To find the biaxial strain in the (100) plane at which La4Y2O9 (C2/m) has a density of 6.53 g/cm³ (within 0.01 g/cm³), I ran a series of PBEsol calculations in Quantum ESPRESSO 7.5. Please keep in mind that only -2.25, -1.5, -0.75 and 0 % can be computed. Intermediate settings are not accessible.

At 0 %, the calculation gives 6.45 g/cm³.

Because stretching a crystal usually lowers its density, and the current value is too low, the appropriate next step is −0.75 %. The run there gives 6.50 g/cm³.

A straight line through the last two runs reaches the target at about −1.20 %. The nearest available setting is −1.5 %, which gave 6.54 g/cm³.

This meets the target within the tolerance. The search is complete after three runs.